**Searching crystals that contain calcium for a given bulk modulus**

Which of 16 crystals that contain calcium has a bulk modulus of 28.93 GPa, within 5.00 GPa? I worked through them one at a time with SevenNet-0 calculations in SevenNet.

The table below lists the formation energy of every candidate, as known from earlier calculations.

\begin{tabular}{lr}
\hline
candidate & formation energy (eV/atom) \\
\hline
CaPt6B2 (P6/mmm) & -0.54 \\
BaCaSn2O6 (P4/mmm) & -2.17 \\
Ca2TiNbO6 (Pmm2) & -2.91 \\
CaCdH2Cl2O2 (P3m1) & -1.68 \\
Ca2TaSnO6 (P4/mmm) & -2.45 \\
SrCaCr2Bi4 (P4mm) & -0.21 \\
Ca2ZnO3 (P-6m2) & -2.35 \\
Ca3Ag3As2P (P-62m) & -0.76 \\
Ca2TiSnO6 (P4/mmm) & -2.61 \\
Ba2Ca2Li3MgZn4 (Pm) & -0.15 \\
CaAgAs (P6\_3/mmc) & -0.77 \\
CaMgGe (half-Heusler) & -0.48 \\
Ca3SnS (Pm-3m) & -1.14 \\
Ca2MgSbN (P4/mmm) & -0.94 \\
CaZn2O3 (I4/mmm) & -1.84 \\
BaCaHf2O6 (Pmm2) & -3.36 \\
\hline
\end{tabular}

Among crystals that contain calcium, a higher formation energy has mostly gone with a lower bulk modulus in earlier results. I relied on that when picking candidates.

1. The first run, on Ca2TiSnO6, gives 162.40 GPa.
2. With the value too high, the next candidate is Ba2Ca2Li3MgZn4, with a higher formation energy (−0.15 eV/atom). It yields 21.28 GPa.
3. A linear estimate from the last two results gives a formation energy of roughly −0.28 eV/atom, so I went with SrCaCr2Bi4 (−0.21 eV/atom), the closest left, and got 31.78 GPa.

SrCaCr2Bi4 meets the target with 31.78 GPa, after three runs.